Among 9 crystals that contain fluorine, we look for a Debye temperature of 189.78 K. Anything within 7.00 K will do. The Debye temperature comes from PET-MAD-S 1.6 calculations in UPET, done for one candidate after another. Before we start, here is the volume per atom of each candidate, taken from earlier calculations.

```json
[
  {"candidate": "Mg2Zn2HF7 (Cm)", "volume per atom (Å³)": 10.95},
  {"candidate": "AlCuPt2F12 (P-1)", "volume per atom (Å³)": 12.07},
  {"candidate": "K3Mg2CdF9 (P-3m1)", "volume per atom (Å³)": 13.82},
  {"candidate": "Zr2HfMoF12 (R-3m)", "volume per atom (Å³)": 17.96},
  {"candidate": "CaCdPF (P4/nmm)", "volume per atom (Å³)": 18.52},
  {"candidate": "Cd2SnF6 (Cmcm)", "volume per atom (Å³)": 14.01},
  {"candidate": "K2AlF5 (P4/mmm)", "volume per atom (Å³)": 16.03},
  {"candidate": "CsCdIF2 (Pmmm)", "volume per atom (Å³)": 26.57},
  {"candidate": "CsSrF3 (cubic perovskite)", "volume per atom (Å³)": 21.61}
]
```

We can use a trend seen in crystals that contain fluorine. Those with a larger volume per atom mostly have a lower Debye temperature.

First up: Mg2Zn2HF7. We get a Debye temperature of 492.15 K. Too high, so the next pick has a larger volume per atom. That is CsSrF3, at 21.61 Å³, and it comes out at 270.16 K. From a straight line through the last two results, we expect the target near a volume per atom of 25.47 Å³. Among those left, CsCdIF2 is nearest, with 26.57 Å³. There we get 185.13 K. That is our crystal. In total we made three runs.